**Crystal selection by band gap among crystals of three elements**

The question is which of 10 crystals of three elements has a band gap equal to 5.6 eV to within 0.2 eV. Candidates are calculated one after another with HSE06@PBE, using GPAW 26.7.0. Structures used in these calculations had been relaxed with PBE.

For guidance, the previously known mean atomic mass of each candidate is listed.

| candidate | mean atomic mass (u) |
|---|---|
| CdGeP2 (I-42d) | 61.75 |
| NbTl3Se4 (I-43m) | 127.74 |
| Ba2ZnBi2 (Ibam) | 151.60 |
| Ba3CaCl8 (Pm-3m) | 61.31 |
| YAsO4 (I4_1/amd) | 37.97 |
| Y4S5O (Cm) | 53.19 |
| Na3BiSe3 (P2_13) | 73.55 |
| SnPb2S4 (Ama2) | 94.48 |
| Ca2SnS4 (Ama2) | 46.73 |
| AlGaO3 (Cm) | 28.94 |

The choice is guided by earlier results for crystals of three elements: in these, the band gap is mostly smaller where the mean atomic mass is higher.

The search begins with Ba2ZnBi2, which gives 0.5 eV. The value is too low. YAsO4, with its lower mean atomic mass of 37.97 u, is calculated next and yields 5.6 eV. This is the crystal that was looked for. No further candidates are examined.